## Identification of a crystal with a specified longitudinal speed of sound among crystals of four elements

This search concerns 11 crystals of four elements, of which one with a longitudinal speed of sound within 0.200 km/s of 3.546 km/s is to be found. Each candidate is evaluated separately in VASP with LDA.

For each candidate, the volume per atom has been obtained in earlier calculations. These values are listed here.

```
candidate    structure  volume per atom (Å³)
Cs2SnPbI6       Pmc2_1                  40.8
YScIn2N4          P2/m                  12.4
CsPbBr2Cl       P4/mmm                  37.1
Mg2CdHg2Se5      I-4m2                  26.9
K2TaNbS6        P4/mmm                  21.8
ScInCu2O4        P-3m1                  12.7
Sc2AlInN4         Pmmm                  10.6
GaBSbP            P3m1                  18.6
TiNiWMo          F-43m                  13.9
RbKSn2O3          R-3m                  20.8
Mg2GaAgTe4       I-42m                  30.7
```

Earlier results for crystals of four elements show that those with a larger volume per atom mostly have a lower longitudinal speed of sound. This is used to guide the choice of candidates. YScIn2N4 was calculated first and yielded 6.887 km/s. As the last result is too high, Mg2CdHg2Se5, with a larger volume per atom (26.9 Å³), was calculated next and gave 3.554 km/s. The result lies within the tolerance, and the crystal is taken as the one that was looked for.